The aim was to find the biaxial strain in the (001) plane at which the strain normal to the plane of TiGeO4 (P-42_1m) came to -0.5 %, within 0.1 %. The runs used rigid-ion Morse in LAMMPS. Only a fixed set of settings was available for the simulations: -1.6, -0.8, +0.8 and +1.6 %.

At +1.6 %, the starting point, the result was -1.0 %.

The value so far was too low. Since a crystal that is stretched in a plane usually gets thinner across it, the next run used -0.8 %, which gave 0.5 %.

According to a linear estimate from the last two points, the target lay at about +0.80 %. The run at +0.8 %, the nearest setting, gave -0.5 %.

That was close enough to -0.5 %, and the search ended after three runs.